This search looks for the pressure that gives LaAl2 (cubic Laves) a minimum optical phonon frequency of 110.9 cm⁻¹, within 0.5 cm⁻¹. Each run is a calculation with r2SCAN in VASP 6.6.1. The calculations could be run only at 0, 1.5, 3, 4.5 and 6 GPa.

We start at 1.5 GPa. The result is 109.7 cm⁻¹.

That is too low. A single run does not show which way to go, so a second run follows at 3 GPa. It gives 110.9 cm⁻¹. That is within the tolerance, so the search ends here.